## Finding the biaxial strain in the (001) plane that gives Ti2Al3Ru (I-4m2) a chosen volume per atom

We look for the biaxial strain in the (001) plane that brings the volume per atom of Ti2Al3Ru (I-4m2) to 15.264 Å³, allowing a tolerance of 0.030 Å³. The calculations use PBEsol in Quantum ESPRESSO. Calculations are available only at -1.2, 0, +1.2 and +2.4 %, so the answer has to be one of these settings.

We begin at +1.2 % and obtain 15.445 Å³. With the value too high, the relevant fact is that stretching a crystal usually gives it more volume. Accordingly the next run uses 0 %, giving 15.277 Å³. The result is therefore acceptable and no further runs are needed.